# Searching crystals that contain arsenic for a chosen effective electron mass

Which of 9 crystals that contain arsenic has an effective electron mass of 0.7 mₑ, within 0.1 mₑ? We calculate the effective electron mass for one candidate at a time, with GLLB-SC in GPAW. The atomic positions and cells had been relaxed with r2SCAN+D3(BJ) before these runs. We already have the band gap for all candidates from earlier calculations. They are listed below.

```
candidate          band gap (eV)
As2O3 (Fd-3m)              6.553
AsI3 (R-3)                 3.317
AsPO4 (Pnma)               7.710
SbAsS3 (C2/m)              1.415
Cd2AsPSe6 (R3)             2.027
ScAsTeSe2 (R3m)            0.519
SbAsS2I2 (Pmc2_1)          2.474
AsSI (Pnma)                2.264
SbAsS2I2 (P2_1/m)          2.446
```

Earlier results hold a useful hint for crystals that contain arsenic. Those with a larger band gap tend to have a larger effective electron mass. So the band gap guides the search.

The search begins with SbAsS2I2 (P2_1/m), which gives 0.4 mₑ.

This lies below the target. So we move to a larger band gap. AsI3 has 3.317 eV and gives 0.7 mₑ.

This crystal meets the target of 0.7 mₑ. The search ends after two runs.